Calculations with LDA in SIESTA were used to determine the biaxial strain in the (0001) plane at which BN (R3m) attains a minimum direct gap of 4.47 eV, within 0.01 eV. Only the settings -1, 0, +1 and +2 % are accessible in the present set of runs.

A first calculation at 0 % results in 4.54 eV. This is too high. Since one run does not show which direction to take, a second run was made at +2 %, giving 4.40 eV. At +1 %, the setting closest to the linear estimate of +1.0 %, the result is 4.47 eV. The result agrees with the target of 4.47 eV within the tolerance, so the search stopped here.